Screening films with (111) faces for a chosen work function

Task: among 11 films with (111) faces, find one whose work function is 5.2 eV, within 0.1 eV. Candidates are computed one after another. We use PBEsol in GPAW.

The mean nearest-neighbour distance of every candidate is known from earlier calculations. It is shown below.

```
candidate       crystal structure                     film  mean nearest-neighbour distance (Å)
Ni(111)                       fcc                    4.0 Å                               2.4094
LuGa3(111)             Cu3Au type                   12.0 Å                               2.8646
In4Au3Si2(111)                  –  11 Å, Si at the surface                               2.7879
LaPd3(111)             Cu3Au type                    7.2 Å                               2.8649
Ni2Cu3Ag3(111)                  –   9 Å, Cu at the surface                               2.5494
W(111)                      Pm-3n                    6.9 Å                               2.5943
Ge(111)                     Pm-3m                    4.6 Å                               2.5528
Sc3Sn(111)             Cu3Au type                    5.1 Å                               3.0916
Fe3Ge(111)             Cu3Au type                    4.1 Å                               2.4483
LiAl3(111)             Cu3Au type                    4.6 Å                               2.8157
Zr3Cd(111)                      –   8 Å, Cd at the surface                               3.0464
```

For films with (111) faces, mean nearest-neighbour distances and work functions mostly move in opposite directions in earlier results. So a larger mean nearest-neighbour distance points to a smaller work function. The choice follows this rule.

We start with Ni2Cu3Ag3(111). The result is 4.7 eV. The value falls short of the target. We pick a smaller mean nearest-neighbour distance. Ni(111) has 2.4094 Å and yields 5.2 eV. This crystal fits. The search is complete after two runs.